Among 13 crystals that contain aluminium, one with a band gap of 2.65 eV is sought, within 0.10 eV. The band gap comes from WC runs in SIESTA, one candidate after the other.

Below is the formation energy for each candidate, as found in earlier calculations.

| candidate | structure | formation energy (eV/atom) |
|---|---|---|
| Al2CuSe4 | spinel | −0.65 |
| ScZn2Al2InO8 | Pm | −2.50 |
| Sc5Al2N7 | R-3m | −2.07 |
| Al4In2As3P3 | Cm | −0.41 |
| YAlPt | P-62m | −1.14 |
| Sc2AlGaN4 | Cm | −1.56 |
| ScAlIn2O6 | R3 | −2.57 |
| Al3Cd | P-6m2 | 0.05 |
| Ti3AlSi | Pm-3m | 0.12 |
| YScAlInN4 | P2/m | −1.39 |
| LiAl2Pd | Heusler | −0.62 |
| Al3InP4 | P-43m | −0.49 |
| TaAlRhRu | P4mm | −0.68 |

For crystals that contain aluminium, earlier results link a higher formation energy to a smaller band gap in most cases, which helps pick the next candidate.

First: Ti3AlSi. Result: 0.00 eV. That is too low, so the next candidate has a lower formation energy: Sc5Al2N7, at −2.07 eV/atom. It gives 0.21 eV. Below the target. ScAlIn2O6 has a lower formation energy, −2.57 eV/atom, and gives 2.66 eV. That matches 2.65 eV within the tolerance. The search stops after three runs.